## Finding the biaxial strain in the (110) plane that gives Hf4Co7Ge6 (Im-3m) the wanted volume per atom

I want to know at which biaxial strain in the (110) plane the volume per atom of Hf4Co7Ge6 (Im-3m) comes to 14.087 Å³, within 0.030 Å³. To find out, I run PET-OMat-S calculations in UPET 0.3.1. The settings at which I am able to carry out runs are -1.5, -0.75, 0, +0.75 and +1.5 %.

I begin at +0.75 %, which gives 14.325 Å³. My result is too high at this point. Since stretching a crystal usually gives it more volume, the next setting should be -0.75 %. It gives 14.038 Å³. The target lies between the results at -0.75 % and +0.75 %, so I try 0 %, which lies between them. It gives 14.179 Å³. I have to stop here without a setting that works. The target, 14.087 Å³, falls between the results for -0.75 % and 0 %, and these are adjacent settings. The nearer result belongs to -0.75 % (14.038 Å³). Linear interpolation gives about -0.49 % for the target.